We have 9 crystals that contain cadmium. We want one whose band gap is 1.05 eV, give or take 0.06 eV. The band gap comes from r2SCAN+D4 calculations in the unnamed plane-wave code, one crystal after another. These calculations start from structures relaxed with PBE. For every candidate, we already know the mean atomic mass:

| candidate | mean atomic mass (u) |
|---|---|
| CdHgTeS (P3m1) | 118.16 |
| Mg2ZnCdTe4 (Cm) | 92.10 |
| Zn2CdO3 (Cmc2_1) | 48.53 |
| CdSO4 (Pmn2_1) | 34.74 |
| Zn3CdSe2S2 (P3m1) | 66.33 |
| MgCd2HgTe4 (Amm2) | 120.01 |
| Mg2ZnCdSe4 (Cm) | 67.79 |
| Mg2ZnCd4HgTe8 (Imm2) | 111.56 |
| MgZnCd2Te4 (Amm2) | 103.11 |

We use a trend from earlier results. In crystals that contain cadmium, the band gap is mostly smaller when the mean atomic mass is higher. The first candidate is MgCd2HgTe4. Its band gap comes out at 0.73 eV. Since the result is too low, we choose a crystal with a lower mean atomic mass. This is Mg2ZnCd4HgTe8, at 111.56 u. Its result is 1.03 eV. Result: Mg2ZnCd4HgTe8, with 1.03 eV. That meets the target. Runs used: two runs.